Using MACE-MPA-0+D3(BJ) in MACE, we look for the strain along [1-100] under uniaxial stress that brings the volume per atom of PtSnSe2S2 (P3m1) to 22.077 Å³, within 0.010 Å³. We're limited here, because the only settings available for a run are -1.2, 0, +1.2 and +2.4 %.

Our opening run at 0 % yields 22.176 Å³. The value so far is too high, and since stretching a crystal usually gives it more volume, the next setting to try is -1.2 %, which gives 22.083 Å³. So we have hit the target of 22.077 Å³ within the tolerance, and it took two runs in total.